# Picking out one of the crystals of space group R3m by its band gap

The search covers 9 crystals of space group R3m, looking for a band gap of 2.2 eV within 0.1 eV, and each candidate is calculated individually with optPBE-vdW in VASP 6.6.1.

Below are the candidates together with their mean atomic mass, which is known already.

| candidate | mean atomic mass (u) |
|---|---|
| ScGe2BiSe5 | 88.2 |
| ZnInSbTe | 107.4 |
| KNbO3 | 36.0 |
| NbTe2 | 116.0 |
| CSO | 20.0 |
| WS2 | 82.7 |
| SnSe2 | 92.2 |
| NbSe2 | 83.6 |
| ZnAlSeN | 46.3 |

For crystals of space group R3m, earlier results show that the band gap is mostly smaller where the mean atomic mass is higher, so the search follows that trend.

The search begins with NbSe2, for which the band gap is 0.0 eV.

That is too low, so the next candidate should have a mean atomic mass that is lower: KNbO3, with 36.0 u. It gives 2.4 eV.

A linear estimate from the last two results points to a mean atomic mass of roughly 40.0 u. The nearest remaining crystal is ZnAlSeN (46.3 u), and its result is 0.0 eV.

Unfortunately this one ends without a hit. Every result so far, read together with the rule that steered the search, points to a mean atomic mass between 36.0 u and 46.3 u, and none of the candidates we haven't tried yet lies in that range. For the record, KNbO3 came closest to 2.2 eV with 2.4 eV.